Adjusting the strain along [0001] under uniaxial stress to give AlBN2 (P3m1) a chosen birefringence

The aim is a birefringence of 0.037 for AlBN2 (P3m1), within 0.003, by changing the strain along [0001] under uniaxial stress. Each setting was calculated with BLYP, using VASP 6.6.1. The structures were not relaxed with the same method. That step had been done with PBEsol beforehand. Keep in mind that we can only run the calculations at -1.2, 0, +1.2 and +2.4 %, so the answer has to be one of those settings.

A first run at 0 % gives -0.005. That is too low, and one run alone does not tell which way to go, so the second run is at -1.2 %. It gives -0.025. A straight line through the last two runs reaches the target at about +2.5 %. The nearest setting available is +2.4 %, which gives 0.036. That is within the tolerance, so the search stops here.

For reference, here is every run in the order it was done.

```
strain (%)	birefringence, extraordinary less ordinary index
0	-0.005
-1.2	-0.025
2.4	0.036
```